Here we search 8 films with (001) faces for one with an electron affinity of 5.86 eV, with a tolerance of 0.09 eV. Each step is an RPBE calculation in SIESTA for a single candidate. From earlier calculations, we already know the band gap of each candidate. They are listed here.

```
candidate         crystal structure                    film  band gap (eV)
Zr3Hf3S4O8(001)                   –   8 Å, S at the surface          2.091
GeSn(001)                      Pmma         6.3 Å, H-capped          0.550
SnO2(001)                         –  8 Å, Sn at the surface          0.366
Hf2Sn3O10(001)                    –  8 Å, Hf at the surface          1.206
Si2Sn3O10(001)                    –  8 Å, Si at the surface          0.321
ZnP2O6(001)                    C2/c                   4.7 Å          2.958
ZrHfO4(001)                       –   8 Å, O at the surface          3.351
Zr3Hf3Se4O8(001)                  –  8 Å, Se at the surface          1.560
```

A useful pattern from earlier results: among films with (001) faces, a larger band gap mostly comes with a smaller electron affinity. We will use this as a guide. First up is Zr3Hf3Se4O8(001), for which we obtain 4.74 eV. We are below the target, so we go to GeSn(001), whose band gap of 0.550 eV is smaller. This gives 4.35 eV. The result for GeSn(001) moved away from the target, against the rule of thumb. So the band gap is not all that counts, and we go on with the search. To bring the value up toward the target, we try Si2Sn3O10(001), with a smaller band gap of 0.321 eV. The result is 7.37 eV. A linear estimate from the last two results suggests a band gap of about 0.435 eV. Among the crystals still left, SnO2(001) is nearest, at 0.366 eV. Its result is 5.80 eV. This crystal matches the target closely enough, and the search is complete.